Finding the right biaxial strain in the (0001) plane for a chosen density in CoAg3 (P-6m2)

The question here is which biaxial strain in the (0001) plane brings the density of CoAg3 (P-6m2) to 9.57 g/cm³, within 0.02 g/cm³. We answer it with MACE-MPA-0 calculations in MACE 0.3.16. The choice is limited to the settings that can actually be calculated, namely -2, -1, 0, +1 and +2 %.

The search opens at 0 %, with a result of 9.69 g/cm³.

Physics gives a clear hint here, since stretching a crystal usually lowers its density. As the value so far is too high, the next step is +1 %, which yields 9.56 g/cm³. That is close enough, and the search ends.